The question addressed is which biaxial strain in the (010) plane brings the volume per atom of LaSO (Cmce) to 18.911 Å³, within 0.040 Å³. Answers are obtained from r2SCAN calculations carried out in VASP. Calculations are available only at the following settings: -3.6, -2.4, -1.2 and 0 %.

A first calculation is made at 0 % and returns 19.495 Å³. The result up to this point is too high. Given that stretching a crystal usually gives it more volume, the setting -2.4 % is examined next. It gives 18.910 Å³. This is within the tolerance around the target, and no further runs are needed. The search required two runs in total.